The aim here is to find which of 8 aluminium vacancies has a defect formation energy of 2.427 eV within 0.200 eV, calculating the defect formation energy with PBEsol in VASP 6.6.1 for one candidate at a time. For each candidate, the outward shift of the neighbours is already known from previous calculations and is shown below.

```json
[
  {"candidate": "AlGaAg2Te4", "crystal structure": "I-4", "defect": "Al vacancy, cell of 31 atoms", "mean outward shift of neighbours (Å)": -0.242},
  {"candidate": "TiTaAl4", "crystal structure": "Imma", "defect": "Al vacancy (site 1 of 4), cell of 23 atoms", "mean outward shift of neighbours (Å)": -0.049},
  {"candidate": "Al5InN6", "crystal structure": "P2/m", "defect": "Al vacancy (site 3 of 3), cell of 23 atoms", "mean outward shift of neighbours (Å)": 0.093},
  {"candidate": "Al2Ga3InP6", "crystal structure": "R3", "defect": "Al vacancy (site 1 of 2), cell of 23 atoms", "mean outward shift of neighbours (Å)": -0.217},
  {"candidate": "GaAlN2", "crystal structure": "P3m1", "defect": "Al vacancy, cell of 35 atoms", "mean outward shift of neighbours (Å)": 0.227},
  {"candidate": "ScAlAg2", "crystal structure": "Heusler", "defect": "Al vacancy, cell of 31 atoms", "mean outward shift of neighbours (Å)": -0.005},
  {"candidate": "Al2CS", "crystal structure": "R3m", "defect": "Al vacancy (3-fold site), cell of 27 atoms", "mean outward shift of neighbours (Å)": 0.318},
  {"candidate": "Al5InAs6", "crystal structure": "P3m1", "defect": "Al vacancy (site 3 of 5), cell of 47 atoms", "mean outward shift of neighbours (Å)": -0.138}
]
```

Among aluminium vacancies, a larger outward shift of the neighbours has mostly gone along with a higher defect formation energy in earlier results, which served as a guide in this search.

The Al vacancy in GaAlN2 is taken first, and its defect formation energy comes to 9.402 eV. Being too high, the result leads to the Al vacancy in AlGaAg2Te4, a candidate with a smaller outward shift of the neighbours of -0.242 Å. Its calculation gives 2.512 eV. The value is close enough to 2.427 eV to identify this crystal as the one sought, after two runs.